Finding the share of Zn replaced by Mg that gives Zn4SeS3 (Pmm2) the wanted lattice parameter c

At what share of Zn replaced by Mg does the lattice parameter c of Zn4SeS3 (Pmm2) come to 5.59 Å, within 0.01 Å? This is settled by calculations with UPET 0.3.1 using PET-OMat-S. Calculations are available only at 0, 25, 50 and 75 %, so the answer has to be drawn from these settings.

The first run, at 0 %, gives 5.52 Å. A value that is too low at the very end of the range leaves only the settings on one side to be tried, and the search accordingly moved to 25 %, where the result was 5.58 Å. Since this meets the target of 5.59 Å within the tolerance, the search ended here, having required two runs in all.